Screening zinc vacancies for a wanted defect formation energy

Out of 14 zinc vacancies, we want the one with a defect formation energy of 5.212 eV within 0.100 eV. The defect formation energy comes from PBE calculations in the unnamed code, done candidate by candidate. Earlier calculations give the outward shift of the neighbours for each candidate, as listed below.

| candidate | crystal structure | defect | mean outward shift of neighbours (Å) |
|---|---|---|---|
| MgZn5O6 | P3m1 | Zn vacancy (site 3 of 5), cell of 35 atoms | 0.29 |
| MgZn2O3 | P2/m | Zn vacancy (site 3 of 3), cell of 47 atoms | 0.14 |
| La2ZnNiSb4 | P-4m2 | Zn vacancy, cell of 31 atoms | -0.24 |
| ZnCd3Se2S2 | Cm | Zn vacancy, cell of 31 atoms | 0.02 |
| MgZnO2 | P3m1 | Zn vacancy, cell of 35 atoms | 0.26 |
| ZnO | wurtzite | Zn vacancy, cell of 35 atoms | 0.22 |
| Zn7HgSe2S6 | Cm | Zn vacancy (site 5 of 7), cell of 31 atoms | -0.07 |
| Mg2ZnCdO4 | Cm | Zn vacancy, cell of 31 atoms | 0.27 |
| ZnTe | zinc blende | Zn vacancy, cell of 31 atoms | -0.15 |
| ZnAl2Se4 | I-4 | Zn vacancy, cell of 34 atoms | -0.08 |
| Zn5TeSe3S | Imm2 | Zn vacancy (site 2 of 5), cell of 29 atoms | -0.23 |
| Zn4Cd4Te7S | Cm | Zn vacancy (site 2 of 4), cell of 31 atoms | 0.02 |
| Mg4Zn3O7 | C2/m | Zn vacancy (site 2 of 2), cell of 55 atoms | 0.14 |
| ZnCd2S3 | Imm2 | Zn vacancy, cell of 29 atoms | 0.02 |

A useful guide for zinc vacancies: in earlier results, a larger outward shift of the neighbours mostly came with a higher defect formation energy. We choose candidates with this in mind. We begin with the Zn vacancy in Zn5TeSe3S and obtain 2.166 eV. Below target, so we go to the Zn vacancy in MgZn2O3, whose outward shift of the neighbours is larger at 0.14 Å. Result: 3.903 eV. To bring the value up we choose a larger outward shift of the neighbours: the Zn vacancy in MgZn5O6 has 0.29 Å and gives 5.366 eV. From the two latest results, a straight line gives an outward shift of the neighbours of roughly 0.27 Å. Among those left, the Zn vacancy in Mg2ZnCdO4 is nearest with 0.27 Å, and its result is 5.538 eV. The value for the Zn vacancy in Mg2ZnCdO4 moved the wrong way, which shows that the outward shift of the neighbours is not the whole story. We keep going. To bring the value down we choose a smaller outward shift of the neighbours: the Zn vacancy in ZnO has 0.22 Å and gives 5.254 eV. That meets the target of 5.212 eV within the tolerance, and the search stops here.